There are 8 films with (111) faces to choose from. We want one with a surface energy of 0.54 J/m², give or take 0.03 J/m². We calculate one candidate at a time with PET-MAD-S 1.6+D3(BJ) in UPET. The table below lists the mean nearest-neighbour distance of each candidate. These values come from earlier calculations.

| candidate | crystal structure | film | mean nearest-neighbour distance (Å) |
|---|---|---|---|
| CaCl2(111) | fluorite | 7.6 Å | 2.89 |
| Li2S(111) | antifluorite | 9.9 Å | 2.42 |
| Li2Te(111) | antifluorite | 3.7 Å | 2.72 |
| Mg2Ge(111) | antifluorite | 14.8 Å | 2.72 |
| SrF2(111) | fluorite | 6.6 Å | 2.47 |
| Cs2SnI6(111) | Fm-3m | 13.3 Å | 3.12 |
| Cs2SnBr6(111) | Fm-3m | 12.5 Å | 2.88 |
| Ag2O(111) | Pn-3m | 10.9 Å | 2.05 |

The choice was guided by earlier results for films with (111) faces. In that group, those with a larger mean nearest-neighbour distance mostly have a lower surface energy. The search begins with Li2Te(111). Its surface energy is 0.38 J/m². This is too low. So we pick a crystal with a smaller mean nearest-neighbour distance: SrF2(111), with 2.47 Å. It gives 0.54 J/m². This result is within the tolerance, so the search is over. This is the crystal we wanted.